**The share of Sb replaced by As required for a chosen formation energy in GaIn5Sb5P (Cm)**

At which share of Sb replaced by As does the formation energy of GaIn5Sb5P (Cm) come to -0.2046 eV/atom, to within 0.0060 eV/atom? We answer this question with PBE calculations in VASP. Runs may be carried out at 0, 20, 60, 80 and 100 %, and at no other settings.

We begin at 60 %, which yields -0.1865 eV/atom.

Because the value is too high and its dependence on the setting is not yet known, a second run follows at 100 %. It gives -0.2465 eV/atom.

A linear estimate from the last two results places the target near 72 %. We therefore run at 80 %, the nearest setting available, and obtain -0.2064 eV/atom.

This value is close enough to -0.2046 eV/atom, and the search is complete after three runs.

The runs described above are collected in the following table, in the order in which they were carried out.

| share replaced (%) | formation energy (eV/atom) |
|---|---|
| 60 | -0.1865 |
| 100 | -0.2465 |
| 80 | -0.2064 |